The aim is to find the biaxial strain in the (100) plane at which the maximum zone-centre phonon frequency without LO shift of GeO2 (rutile) reaches 830.35 cm⁻¹, within 2.00 cm⁻¹. Calculations with PBEsol in GPAW 26.7.0 are used to answer this. At settings other than -0.75, 0, +0.75 and +1.5 %, no runs could be done.

A first run at 0 % results in 834.17 cm⁻¹. Too high so far, and with only one run the direction is not known. A second run at +0.75 % gives 825.98 cm⁻¹. Both 0 % and +0.75 % miss the target of 830.35 cm⁻¹, one from above and one from below, and no setting lies between them. The closer one is 0 %, which gave 834.17 cm⁻¹. Drawing a straight line between the two results gives about +0.35 % for the target.